Task: among 14 crystals that contain molybdenum, identify one whose formation energy is -0.559 eV/atom to within 0.050 eV/atom. The formation energy is obtained with r2SCAN calculations in VASP, one crystal at a time.

The following table lists the mean nearest-neighbour distance for each candidate, taken from earlier calculations.

| candidate | structure | mean nearest-neighbour distance (Å) |
|---|---|---|
| Mo3C | Pnma | 2.180 |
| HfVMo2N4 | Pmm2 | 2.123 |
| NbMo2N3 | P6_3/mmc | 2.188 |
| WMoC | Pca2_1 | 2.103 |
| WMoSbAsP2 | Cm | 2.424 |
| Co5IrWMo | Amm2 | 2.512 |
| Mo3Sb2 | R-3m | 2.758 |
| TiAlMo | half-Heusler | 2.637 |
| TaWMo2Si4Ge4 | Imm2 | 2.647 |
| NbCr2MoN2 | P4mm | 2.056 |
| CoIrMo2 | P3m1 | 2.635 |
| NiMo | CsCl type | 2.575 |
| Ta4MoC5 | R-3m | 2.220 |
| Zr2WMo3N6 | Cm | 2.178 |

Earlier results for crystals that contain molybdenum show that those with a larger mean nearest-neighbour distance mostly have a higher formation energy. This guides the choice.

The first candidate is WMoC. Its formation energy comes out at -0.107 eV/atom. Too high, so NbCr2MoN2 is tried next, with its smaller mean nearest-neighbour distance of 2.056 Å. Result: -0.543 eV/atom. We have found the crystal matching -0.559 eV/atom, after two runs.